The task is to find which of 16 crystals of four elements has a minimum direct gap of 0.408 eV, within 0.040 eV. Single-candidate runs with LDA in FLEUR are used. The crystal structures were relaxed beforehand with rev-vdW-DF2. For all candidates the mean atomic mass is available in advance, as listed below.

| candidate | structure | mean atomic mass (u) |
|---|---|---|
| ZrPbCO | P3m1 | 81.6 |
| Mg2CdPbO4 | P4mm | 54.0 |
| Ge3SnSe3S | Pm | 75.7 |
| WMoTeS3 | P3m1 | 83.9 |
| Ge2SnTe2Se | P3m1 | 99.7 |
| GeBi3SbSe7 | P3m1 | 114.5 |
| Ge2BiSbTe5 | P3m1 | 123.8 |
| GeSb2Te3S | R3m | 104.4 |
| GeSnBi4Te8 | C2/m | 146.3 |
| Pb2SbAsTe5 | P3m1 | 138.8 |
| WMoTe2Se2 | P3m1 | 115.5 |
| SnPb2TeSe2 | P3m1 | 136.4 |
| AgBiSCl2 | Cmcm | 84.0 |
| GeSnTeSe | Pm | 99.5 |
| Mo4TeSe5S2 | P3m1 | 80.9 |
| SnPbSeS | Pm | 109.2 |

In earlier results for crystals of four elements, mean atomic mass and minimum direct gap mostly move in opposite directions, with a higher mean atomic mass corresponding to a smaller minimum direct gap. Candidates are chosen accordingly. The search begins with Pb2SbAsTe5, for which the calculated minimum direct gap is 0.224 eV. Since the result falls short of the target, the search turns to WMoTe2Se2, whose mean atomic mass is lower, at 115.5 u. Its result is 1.131 eV. A straight line through the previous two results gives a mean atomic mass of about 134.1 u for the target. Next is SnPb2TeSe2 (136.4 u), the nearest remaining, with 0.154 eV. From the last two results, a linear estimate places the target at a mean atomic mass of about 131.0 u. The candidate nearest to this is Ge2BiSbTe5, with a mean atomic mass of 123.8 u. It gives 0.383 eV. This crystal satisfies the tolerance for the target value 0.408 eV, which ends the search after four runs.